The task is to identify which of 14 crystals of space group Cm that contain oxygen has a minimum direct gap of 2.102 eV within 0.090 eV. Candidates are calculated one after another with PBEsol, using SIESTA 5.4.2. Structural relaxation was carried out with PBE before the calculations reported here. Known values of the mean atomic mass are collected for every candidate in the table below.

| candidate | mean atomic mass (u) |
|---|---|
| LuAlGaInO6 | 48.2 |
| Sc2SiGeO7 | 27.5 |
| ScAl3O6 | 22.2 |
| MgSnBi2O6 | 65.7 |
| SiGeN2O | 28.9 |
| Y2TaAsO8 | 46.8 |
| Lu4S5O | 87.6 |
| Al2SiGeO7 | 24.2 |
| AlGa2InO6 | 37.7 |
| ZnCdSn2O4 | 59.9 |
| Sc3InO6 | 34.6 |
| La4S5O | 73.2 |
| In2SiGeO7 | 40.2 |
| Sc2TiSiO7 | 25.3 |

The choice of the next candidate was guided by earlier results for crystals of space group Cm that contain oxygen, according to which the minimum direct gap mostly falls as the mean atomic mass rises.

For La4S5O, the first candidate, the minimum direct gap is calculated to be 2.292 eV.

This result is too high, so a crystal with a higher mean atomic mass is taken next: Lu4S5O, with a mean atomic mass of 87.6 u. It gives 2.155 eV.

This is within the tolerance of the target, 2.102 eV, and this crystal is therefore identified as the one sought. The search ended after two runs.